**Crystals that contain tungsten: screening by formation energy**

This section searches 12 crystals that contain tungsten for one whose formation energy is −0.59 eV/atom, within 0.05 eV/atom. Each candidate is calculated separately with PBE in VASP 6.6.1. The mean nearest-neighbour distance of each candidate, known from earlier calculations, is listed in the following table.

| candidate | structure | mean nearest-neighbour distance (Å) |
|---|---|---|
| ZnW6SiTe6 | P-6 | 2.84 |
| HfWN2 | P3m1 | 2.01 |
| NiAgW2 | Pmmm | 2.60 |
| VW4Si10 | I4/mmm | 2.59 |
| WO3 | Cmcm | 1.82 |
| Hf3TaW2N6 | P-6 | 2.13 |
| VWB4 | P-6m2 | 1.91 |
| TiVW2N2 | C222 | 2.08 |
| NbW2Mo3 | Cmm2 | 2.74 |
| TaWPC | P3m1 | 2.19 |
| TaW2MoP4 | P-6m2 | 2.48 |
| ZrWSi2Ge2 | Amm2 | 2.74 |

In selecting candidates, use was made of the observation that crystals that contain tungsten with a larger mean nearest-neighbour distance mostly have a higher formation energy, according to earlier results. HfWN2 is calculated first and gives −0.75 eV/atom. The result lies below the target, so TiVW2N2, whose mean nearest-neighbour distance is larger at 2.08 Å, is calculated next. It yields −0.63 eV/atom. Its value lies within the tolerance, and it is thus the crystal sought.